Tuning the volume per atom of LiZr4N4Cl4 (R-3m) by biaxial strain in the (0001) plane

At what biaxial strain in the (0001) plane would the volume per atom of LiZr4N4Cl4 (R-3m) reach 16.35 Å³, within 0.03 Å³? Calculations with PBE+D3(BJ) in VASP were used to find out. Only a fixed set of settings was available for the simulations: -1.5, -0.75, 0, +0.75 and +1.5 %.

The first run, at +0.75 %, gave 16.65 Å³.

With the current value too high, the search drew on a basic fact: stretching a crystal usually gives it more volume. Following it, the next run was made at -0.75 % and gave 16.33 Å³.

This settled it: -0.75 % gave 16.33 Å³, meeting the target of 16.35 Å³ after two runs.